### The Debye temperature of crystals that contain molybdenum: a screening study

The search covers 16 crystals that contain molybdenum, with a target Debye temperature of 241 K and a tolerance of 10 K. The Debye temperature of one candidate at a time is calculated with LDA in GPAW.

Earlier calculations give the following values of volume per atom for the candidates.

| candidate | volume per atom (Å³) |
|---|---|
| Mo6SiGe (Pm-3) | 14.2 |
| TiTaMo2 (Heusler) | 15.4 |
| W2Mo (I4/mmm) | 15.2 |
| AgMo3 (Cu3Au type) | 15.0 |
| MoSiGe (I4mm) | 13.8 |
| CaMoS4 (I4_1/a) | 22.2 |
| TaMoC2 (P-3m1) | 10.6 |
| MoN (NiAs type) | 9.5 |
| TaRuWMo (F-43m) | 15.1 |
| Nb2WMo (P2/m) | 16.0 |
| NbMo3 (P4/mmm) | 15.4 |
| TaMo (CsCl type) | 15.9 |
| NbMo (CsCl type) | 15.9 |
| TaW2Mo (F-43m) | 15.6 |
| WMoPb2O8 (I-4) | 14.0 |
| WMo (CsCl type) | 15.2 |

In earlier results for crystals that contain molybdenum, the Debye temperature is mostly lower when the volume per atom is larger. This relation is used to select the next candidate.

1. The calculation for TaMo, chosen first, gives a Debye temperature of 339 K.
2. With the result too high, the search turns to a larger volume per atom. Nb2WMo, with 16.0 Å³, gives 360 K.
3. Contrary to expectation, Nb2WMo gave a result further from the target, so the volume per atom is not the sole determinant. The search proceeds. Since the value exceeds the target, a crystal with a larger volume per atom is chosen next. This is CaMoS4, at 22.2 Å³, which gives 246 K.

This lies inside the tolerance, which identifies this crystal as the one sought.